Which of 12 crystals that contain zinc has an effective hole mass of 0.641 mₑ, within 0.040 mₑ? The effective hole mass is calculated with LDA in Quantum ESPRESSO, one candidate at a time.

For each candidate, the band gap comes from earlier calculations. They are listed below.

| candidate | band gap (eV) |
|---|---|
| MgZn2Se3 (P3m1) | 1.46 |
| Zn4Te3Se (P-43m) | 1.01 |
| MgZn2S3 (P3m1) | 2.29 |
| Zn4SiGe3N8 (P1) | 2.46 |
| ScZnAlO4 (R3m) | 3.34 |
| Na2Zn3Te4 (P-43m) | 0.96 |
| ZnHgS2 (P3m1) | 0.31 |
| ZnCd2HgS4 (P-4m2) | 0.57 |
| ZnCdSe2 (P-4m2) | 0.67 |
| ZnSe (wurtzite) | 1.29 |
| MgZn4S5 (R3m) | 2.17 |
| Mg2ZnO3 (P-3m1) | 3.38 |

In earlier results for crystals that contain zinc, those with a larger band gap mostly had a larger effective hole mass. This rule shapes which candidate comes next.

We start with Na2Zn3Te4. The calculation gives 0.234 mₑ. The result falls short. We turn to a crystal with a larger band gap: MgZn4S5, at 2.17 eV. Its result is 0.427 mₑ. The result is too low. The next pick is Zn4SiGe3N8, with a larger band gap of 2.46 eV. It returns 0.655 mₑ. It lies within the tolerance, so this is the crystal that was sought. The search took three runs.